For GaP (zinc blende), the thickness of a film with (110) faces giving an ionisation energy of 5.402 eV, with a tolerance of 0.004 eV, was searched for. The calculations were carried out at the LDA level using CP2K. The geometries used were obtained from a preceding relaxation with PBEsol. The accessible settings are restricted to 3.8, 9.6, 15.4 and 21.1 Å, and no runs are possible at any other value.

At 3.8 Å, a value of 5.724 eV was obtained in the first run. A value above the target was obtained in the first run, which used a setting at one end of the range. The search is therefore continued on the one remaining side, with 9.6 Å. The result is 5.437 eV. Although the change was in the right direction, it was insufficient. A run at 15.4 Å, further on, yielded 5.411 eV. The last step went in the right direction but not far enough. The next run was therefore made further on, at 21.1 Å, and gave 5.400 eV. The target of 5.402 eV is thus met within the tolerance, and the search is ended after four runs.

A record of the runs, in the order in which they were made, is given below.

| thickness (Å) | ionisation energy (eV) |
|---|---|
| 3.8 | 5.724 |
| 9.6 | 5.437 |
| 15.4 | 5.411 |
| 21.1 | 5.400 |